The search covers 9 crystals that contain lead, of which one with a band gap of 1.1 eV, to within 0.1 eV, is required. Each candidate is calculated individually with HSE06 in VASP 6.6.1. Relaxation of the crystal structures was carried out in advance with rev-vdW-DF2.

The following table lists the candidates together with their known mean atomic mass.

```
candidate          mean atomic mass (u)
Pb8Se5S3 (Pm)                       134
SnPb2Te2Se (P3m1)                   145
SnPbSeS (Amm2)                      109
PbCSNCl (P2_1/m)                     60
PbTe (rock salt)                    167
GePbPBr (Pmn2_1)                     98
TaInPb2O6 (Pmm2)                     81
VPb3PO8 (R3m)                        64
PbSe (rock salt)                    143
```

Previous results for crystals that contain lead indicate that the band gap is mostly smaller where the mean atomic mass is higher. This relation informs the selection.

1. The search begins with PbCSNCl, whose band gap is calculated to be 3.7 eV.
2. The result lies above the target. A candidate with a higher mean atomic mass is therefore selected, namely Pb8Se5S3, at 134 u, and its calculation yields 0.8 eV.
3. This result is too low, so a crystal with a lower mean atomic mass is taken next: SnPbSeS, with a mean atomic mass of 109 u. It gives 1.1 eV.

The result matches the target of 1.1 eV, so this crystal is the one sought.